One candidate at a time, the change in volume per atom of 8 zirconium-doped crystals that contain germanium is calculated with PBEsol in the unnamed code until one lies within 0.1 % of -0.8 %.

For each candidate, the distance to the site's neighbours is already known from earlier calculations:

| candidate | crystal structure | defect | mean distance to neighbours (Å) |
|---|---|---|---|
| W3Si5Ge | Fmm2 | Zr-doped, cell of 27 atoms | 2.68 |
| LaIr3Ge2 | P6/mmm | Zr-doped, cell of 36 atoms | 3.37 |
| Ti5Ge3O | P6_3/mcm | Zr-doped, cell of 36 atoms | 2.67 |
| Sc2Au2GeSn | P-4m2 | Zr-doped, cell of 24 atoms | 2.71 |
| Ti5Ge3 | P6_3/mcm | Zr-doped, cell of 32 atoms | 3.05 |
| Hf2Ge | I4/mcm | Zr-doped, cell of 24 atoms | 3.19 |
| Ti4Si3Ge | Fmmm | Zr-doped, cell of 32 atoms | 2.82 |
| Hf4Co7Ge6 | Im-3m | Zr-doped, cell of 34 atoms | 2.77 |

For zirconium-doped crystals that contain germanium, earlier results point to a link: a larger distance to the site's neighbours usually comes with a smaller change in volume per atom. The search uses this as a guide.

The first candidate is Zr-doped Hf2Ge, with a change in volume per atom of 0.2 %. Since the result is above the target, the next candidate has a larger distance to the site's neighbours. The choice is Zr-doped LaIr3Ge2 (3.37 Å), which gives -0.8 %. That value lies close enough to -0.8 %, and this crystal ends the search after two runs.